Among 13 point defects in crystals that contain sulfur, a crystal with a change in volume per atom of -0.89 %, within 0.20 %, was sought by calculating the change in volume per atom of one candidate after another with PBE+D3(BJ) in VASP 6.6.1.

Values of the distance to the site's neighbours from earlier calculations are available for all candidates and are given in the table.

| candidate | crystal structure | defect | mean distance to neighbours (Å) |
|---|---|---|---|
| SnSeS | P3m1 | Nb-doped, cell of 24 atoms | 2.51 |
| MoTeS | P3m1 | P-doped, cell of 36 atoms | 2.43 |
| TiMoSe2S2 | P-6m2 | Br-doped, cell of 24 atoms | 2.64 |
| TiMoS4 | P-6m2 | V-doped, cell of 24 atoms | 2.36 |
| W4TeS7 | P3m1 | Cl-doped, cell of 36 atoms | 2.54 |
| ZrHfS4 | P-3m1 | Cl-doped, cell of 36 atoms | 2.68 |
| PtSnS4 | P-3m1 | Sb-doped, cell of 24 atoms | 2.64 |
| Pt2Se3S | Pm | 25% In | 2.68 |
| Mo2Se3S | P3m1 | W-doped, cell of 24 atoms | 2.53 |
| SiSeS | P3m1 | Sb-doped, cell of 27 atoms | 2.61 |
| Re2SeS3 | Pm | P-doped, cell of 24 atoms | 2.48 |
| ReW3Se2S6 | Cm | 16.7% P | 2.42 |
| Sb4Se3S3 | Pm | P-doped, cell of 40 atoms | 2.62 |

Among point defects in crystals that contain sulfur, a larger distance to the site's neighbours has in earlier results mostly gone with a larger change in volume per atom, which served as a guide in choosing the next candidate. The initial candidate, Cl-doped W4TeS7, has a calculated change in volume per atom of 0.36 %. This is too high, so a crystal with a smaller distance to the site's neighbours is taken next: P-doped Re2SeS3, with a distance to the site's neighbours of 2.48 Å. It gives -1.22 %. A linear estimate from the two latest results places the target near a distance to the site's neighbours of 2.49 Å. The nearest remaining crystal is Nb-doped SnSeS (2.51 Å), which yields -0.95 %. This crystal is therefore the one that was sought, and the search ended there.